At which shear strain between [11-20] and [1-100] does the minimum direct gap of SiC (P6_3mc) reach 3.179 eV, within 0.010 eV? Calculations with LDA in GPAW 26.7.0 answer this. Only a discrete set of settings can be examined here, namely 0, +1.2, +2.4 and +3.6 %.

The search starts at 0 %, where the calculation gives 3.307 eV.
The first run used a setting at one end of the available range, and its value came out too high. Only the settings on one side of it therefore remain, and the next is +1.2 %, which gives 3.260 eV.
Drawing a straight line through the last two results, we expect the target at about +3.3 %. The closest setting we can use is +3.6 %. It gives 3.152 eV.
Between the results at +1.2 % and +3.6 % lies the target, so we calculate next at +2.4 %, which lies between them, and find 3.208 eV.
Here the search finds no suitable setting. The target of 3.179 eV falls between the results for +2.4 % and +3.6 %, yet both miss it by more than the tolerance. The best available choice is +3.6 %, with 3.152 eV. Linear interpolation between the two results suggests the target would be met at about +3.0 %.

Taken together, the runs just described form the sequence shown in the table below.

| strain (%) | minimum direct gap (eV) |
|---|---|
| 0 | 3.307 |
| 1.2 | 3.260 |
| 3.6 | 3.152 |
| 2.4 | 3.208 |